We seek the biaxial strain in the (0001) plane that brings the mean nearest-neighbour distance of Ga2InBi3 (P3m1) to 2.773 Å. The tolerance is 0.001 Å. Calculations use PBEsol in VASP. Calculations are available only at -1.6, -0.8, 0, +0.8 and +1.6 %.

The first run, at 0 %, gives 2.768 Å.

The value so far is too low. Since stretching a crystal usually moves its atoms apart, the next run uses +0.8 %. It gives 2.773 Å. The tolerance is met, and the search ends here.